Search over strain along [0001] under uniaxial stress for ZrSi3GeSnN8 (R3m). Target effective electron mass: 0.27 mₑ within 0.01 mₑ. Each run is a PBEsol calculation in VASP. The available settings are -1.2, 0, +1.2 and +2.4 %. No others can be run.

First setting +1.2 %. The value comes out as 0.20 mₑ.

The value lies below the target. A second run at −1.2 % should show the direction. It gives 0.26 mₑ. This is within the tolerance. The search ends here.